The task is to find the share of Si replaced by Sn at which La2AuPt3Si4 (Amm2) has a density of states near the Fermi level of 0.46 states/eV per atom, within 0.01 states/eV per atom. I use PBEsol calculations in the unnamed code for it. I can run the calculations at 0, 25, 50, 75 and 100 % and at no other settings.

The first run, at 50 %, gives 0.48 states/eV per atom. Too high so far, and one point does not show which way to move. A second run at 0 % gives 0.40 states/eV per atom. Since the runs at 0 % and 50 % bracket the target, I run 25 % in between and get 0.43 states/eV per atom. Although 0.46 states/eV per atom falls between the results for the neighbouring settings 25 % and 50 %, neither of them comes within the tolerance, so the search ends without a match. Of the two, 50 % comes closest with 0.48 states/eV per atom, and interpolating linearly between them puts the target near 40 %.